At which pressure does the lattice parameter c of Y2TaNbO8 (C222) come to 5.673 Å, within 0.002 Å? PBE calculations in VASP were used to find out. Runs were possible only at 0, 1.5, 3 and 6 GPa.

Run one was done at 0 GPa and gave 5.685 Å. Because pressure usually shortens the lattice parameters, and because the value so far was too high, the search continued with 3 GPa. This run gave 5.661 Å. A straight-line estimate through the last two results gave roughly 1.5 GPa. Rounded to the nearest available setting, 1.5 GPa, this yielded 5.673 Å. The tolerance was met, and the search ended here.